Finding the share of P replaced by As that gives ZnGeP2 (I-42d) a chosen band gap

The task is to find the share of P replaced by As at which ZnGeP2 (I-42d) has a band gap of 1.44 eV, to within 0.06 eV. The calculations use HSEsol in the unnamed code. The crystal structures used here had been relaxed beforehand with PBE. Only the following settings are available for runs: 0, 25, 50 and 75 %.

A first calculation at 25 % yields 1.64 eV. We are above the target and do not yet know in which direction the value falls, so a second run is made at 75 %. It yields 0.99 eV. A straight line through the last two runs reaches the target at about 40 %. The nearest available setting is 50 %, which gives 1.33 eV. We are left with two neighbouring settings, 25 % and 50 %, whose results bracket the target of 1.44 eV without either falling within the tolerance. The closer result belongs to 50 %: 1.33 eV. A straight line through both results meets the target at about 41 %.